Among 14 crystals of two elements, I searched for one with a transverse speed of sound within 0.09 km/s of 1.67 km/s, calculating the candidates one at a time with PBEsol in VASP.

I already had the mean atomic mass for each candidate, as given below.

<table>
<tr><th>candidate</th><th>mean atomic mass (u)</th></tr>
<tr><td>Ag3Pt (Pmmm)</td><td>130</td></tr>
<tr><td>MnCo (CsCl type)</td><td>57</td></tr>
<tr><td>AlP (rock salt)</td><td>29</td></tr>
<tr><td>Zr2Fe (I4/mcm)</td><td>79</td></tr>
<tr><td>TiAl (P-3m1)</td><td>37</td></tr>
<tr><td>NiPd (P4/nmm)</td><td>83</td></tr>
<tr><td>YAl2 (cubic Laves)</td><td>48</td></tr>
<tr><td>AuPt (WC type)</td><td>196</td></tr>
<tr><td>BaCl2 (fluorite)</td><td>69</td></tr>
<tr><td>CeS (rock salt)</td><td>86</td></tr>
<tr><td>GeO2 (P1)</td><td>35</td></tr>
<tr><td>GaMo3 (Pm-3n)</td><td>89</td></tr>
<tr><td>SeO3 (R-3c)</td><td>32</td></tr>
<tr><td>VPt3 (Cu3Au type)</td><td>159</td></tr>
</table>

For crystals of two elements, earlier results indicate that a higher mean atomic mass mostly goes with a smaller value of transverse speed of sound, and I chose the candidates with this in mind.

1. A first run for VPt3 gives 2.61 km/s.
2. Since the result is too high, the next candidate has a higher mean atomic mass. I chose AuPt (196 u), which gives 1.67 km/s.

I therefore take this crystal as the answer to the search, after two runs in total.